## Search among elemental crystals for a target longitudinal speed of sound

We search 14 elemental crystals for a longitudinal speed of sound of 3.305 km/s within 0.600 km/s. The longitudinal speed of sound of each candidate is calculated separately with PET-OMat-S in UPET. Earlier calculations provide the volume per atom for every candidate. The following table collects these values.

| candidate | volume per atom (Å³) |
|---|---|
| Ni (Fd-3m) | 11.3 |
| Te (P3_221) | 35.2 |
| Ti (hcp) | 17.3 |
| C (P6_3/mmc) | 5.7 |
| C (Ia-3) | 5.6 |
| Rh (Fd-3m) | 15.0 |
| Ca (fcc) | 42.1 |
| Te (P3_121) | 35.2 |
| Sn (diamond) | 36.8 |
| Ag (hcp) | 17.9 |
| Ni (hcp) | 10.8 |
| V (bcc) | 13.4 |
| Bi (Pm-3m) | 35.3 |
| La (fcc) | 36.6 |

The choice of candidates is guided by earlier results for elemental crystals. In these, the longitudinal speed of sound is mostly lower when the volume per atom is larger. The first candidate is Ti, with a longitudinal speed of sound of 6.375 km/s. Too high a result calls for a larger volume per atom. The candidate Ag, at 17.9 Å³, gives 3.456 km/s. The result agrees with the target of 3.305 km/s within the tolerance. This crystal is the one looked for.